Exercise: matching a mean nearest-neighbour distance within a set of crystals of space group Cm that contain tin

We are given 14 crystals of space group Cm that contain tin and need one with a mean nearest-neighbour distance of 2.653 Å, to within 0.030 Å. Candidates are calculated one by one using PBEsol in SIESTA.

We start from the mean atomic mass, which is known for all candidates:

```
candidate,mean atomic mass (u)
Ge3Sn2,91.1
Si7Sn5,65.8
Ge3Sn5Pb2,122.6
Si5GeSnC3,36.8
WSiSn,110.2
Ni3Sn2BiSb,106.3
InCuSn,99.0
La3AgAu3Sn4,144.6
Ge2SnTe3,107.8
Ge3SnSe3S5,61.2
ZnCu2SnSe3S,72.5
GeSnS2,63.9
ZrSnPb2O6,72.0
SiGe2Sn,73.0
```

Among crystals of space group Cm that contain tin, earlier results show that the mean nearest-neighbour distance is mostly larger where the mean atomic mass is higher. This rule guides the search.

For Ge3SnSe3S5, the first candidate, the result is 2.489 Å.

As the value falls short of the target, the next candidate should have a higher mean atomic mass. This is SiGe2Sn, at 73.0 u, which gives 2.477 Å.

Against the rule of thumb, the result for SiGe2Sn moved away from the target, so mean atomic mass is not all that counts. The search continues. To bring the value up, the next candidate has a higher mean atomic mass: Ge3Sn2 (91.1 u). It returns 2.554 Å.

A straight line through the last two results puts the target at a mean atomic mass of about 114.4 u. Of the remaining candidates, WSiSn (110.2 u) comes nearest and gives 2.665 Å.

With this crystal the search ends after four runs.